**Search among crystals that contain indium for a set bulk modulus**

Using the unnamed code with PBEsol, candidates among 11 crystals that contain indium are calculated one by one until one has a bulk modulus of 84 GPa, within 5 GPa. Listed here: formation energy for every candidate, taken from earlier calculations.

```json
[
  {"candidate": "AlInS3", "structure": "R3c", "formation energy (eV/atom)": -0.83},
  {"candidate": "InAg2Au", "structure": "P4/mmm", "formation energy (eV/atom)": -0.11},
  {"candidate": "AlIn3N4", "structure": "P-43m", "formation energy (eV/atom)": -0.32},
  {"candidate": "GaIn3Sb3P", "structure": "R3m", "formation energy (eV/atom)": -0.08},
  {"candidate": "Cs2InCuO2", "structure": "C2/m", "formation energy (eV/atom)": -0.79},
  {"candidate": "Ga3In5Sb8", "structure": "I-4m2", "formation energy (eV/atom)": -0.07},
  {"candidate": "In6Sb3AsP2", "structure": "Pmm2", "formation energy (eV/atom)": -0.10},
  {"candidate": "InAgS2", "structure": "R-3m", "formation energy (eV/atom)": -0.40},
  {"candidate": "AlGa3In2N6", "structure": "P1", "formation energy (eV/atom)": -0.53},
  {"candidate": "AlGa2InO6", "structure": "P-3m1", "formation energy (eV/atom)": -2.04},
  {"candidate": "Ga2In3As5", "structure": "Imm2", "formation energy (eV/atom)": -0.23}
]
```

Choice of candidate uses a trend from earlier results: among crystals that contain indium, those with a higher formation energy mostly have a lower bulk modulus.

The first calculation, for Ga3In5Sb8, gives 45 GPa.

To bring the value up, InAgS2 is chosen (formation energy -0.40 eV/atom, lower). Result: 83 GPa.

This is the crystal that was looked for, so the search stops here.